The task is to find, among 9 crystals of space group C2/m that contain antimony, one with a density of 9.43 g/cm³ to within 0.10 g/cm³. Candidates are calculated one by one with AM05 in SIESTA.

Each candidate's mean atomic mass, known beforehand, is given in the table below.

```
candidate   mean atomic mass (u)
SrCaMg4Sb4                 71.20
Li3Ni2SbO6                 29.66
AgSbO2                     65.41
Li3Hg2SbO6                 53.31
SrCaCd4Sb4                106.44
Li3Zn2SbO6                 30.78
Li3Cu2SbO6                 30.47
InAuSb2                   138.83
InAgSb2                   116.55
```

Within crystals of space group C2/m that contain antimony, earlier work shows that a higher density is mostly found together with a higher mean atomic mass, and candidates are chosen accordingly.

The search begins with Li3Ni2SbO6, which gives 5.20 g/cm³. The value lies below the target, so InAuSb2, whose mean atomic mass of 138.83 u is higher, is calculated next, giving 9.42 g/cm³. The result falls within the tolerance of the target, so this is the crystal being sought.